## Searching crystals that contain sodium for a given entropy at 298 K

In this exercise we search among 12 crystals that contain sodium for one whose entropy at 298 K is 42.19 J/(K·mol of atoms) within 0.50 J/(K·mol of atoms). Each candidate is calculated in turn with PET-OMAD-S in UPET 0.3.1. Before any calculation, the mean atomic mass of all candidates is known. It is listed below.

| candidate | structure | mean atomic mass (u) |
|---|---|---|
| NaInSi | P4/nmm | 55.30 |
| K7NaS4 | P-43m | 35.41 |
| Na2LiY3S6 | C2/m | 42.67 |
| NaNbO3 | R-3 | 32.78 |
| NaAg2 | cubic Laves | 79.58 |
| Rb2NaRhF6 | Fm-3m | 41.08 |
| NaLi3Te2 | Pn-3m | 49.84 |
| K3NaMg4Sb4 | I4mm | 60.38 |
| NaLi2Y3S6 | C2/m | 41.33 |
| NaSnN | P6_3mc | 51.90 |
| NaLaS2 | R-3m | 56.51 |
| NaF | rock salt | 20.99 |

Among crystals that contain sodium, earlier results show that a higher mean atomic mass mostly goes with a higher entropy at 298 K. This trend helps us decide which candidate to try next.

1. Beginning with Na2LiY3S6, we find 30.76 J/(K·mol of atoms).
2. Since the result is too low, we choose K3NaMg4Sb4, whose mean atomic mass of 60.38 u is higher. The calculation gives 39.71 J/(K·mol of atoms).
3. We are below the target and therefore move to a higher mean atomic mass. For NaAg2, at 79.58 u, we find 42.19 J/(K·mol of atoms).

This is the crystal we were looking for, and it took three runs to find it.